### The strain along [100] under uniaxial stress at which Ti3CrC2N2 (Cmmm) reaches the transverse strain I was after

Using PBEsol in VASP, I looked for the strain along [100] under uniaxial stress at which the transverse strain of Ti3CrC2N2 (Cmmm) equals 0.207 % to within 0.020 %. Only the following settings could be computed: -1, -0.5, +0.5 and +1 %.

I started at +0.5 % and got −0.105 %.

So far the value was too low. It is well established that a crystal that is stretched in one direction usually shrinks across it, so the next setting to try was −1 %, and it gave 0.211 %.

That result lies within the tolerance, so two runs were all it took.

By interpolation between the runs, 0.207 % itself lies at about −0.981 %.